At which biaxial strain in the (001) plane does the band gap of Al4As3P (Amm2) reach 1.270 eV, to within 0.010 eV? Calculations with PBE in VASP 6.6.1 answer this. No setting other than -2.4, -1.6, -0.8 and 0 % can be run.

The search begins at 0 %, which gives 1.337 eV. The first run used the setting at one end of the range, and its value was too high. Only settings on one side remain, so -0.8 % is next. It gives 1.268 eV. This lies close enough to the target of 1.270 eV, and the search stops after two runs. By interpolation, the setting for exactly 1.270 eV is about -0.777 %.